Target: a volume per atom of 16.637 Å³ for GaBP2 (R3m), within 0.050 Å³. Setting varied: biaxial strain in the (0001) plane. Method: PBE in VASP. Keep in mind that the calculations are available at -2, -1, 0, +1 and +2 % and at no other settings.

At +1 %, the result is 16.357 Å³.

The current value is too low, and stretching a crystal usually gives it more volume. This points to +2 % as the next setting. The run gives 16.630 Å³.

That meets the target within the tolerance, which ends the search after two runs.